Looking for the biaxial strain in the (111) plane that gives BAs (zinc blende) a mean nearest-neighbour distance of 2.057 Å (within 0.004 Å). Using PBE+D2 in Quantum ESPRESSO. We can compute at -2.4, -1.2, 0, +1.2 and +2.4 % and at no other settings.

Initial setting 0 %. Got 2.067 Å.

The result is too high. From physics, stretching a crystal usually moves its atoms apart. So the search goes to -2.4 %. It gives 2.030 Å.

From a straight line through the last two results: about -0.6 %. Nearest setting, -1.2 %, gives 2.049 Å.

The search ends here. The results for -1.2 % and 0 % bracket 2.057 Å, but both miss the tolerance. -1.2 % comes closest with 2.049 Å. A line through the two results hits 2.057 Å near -0.7 %.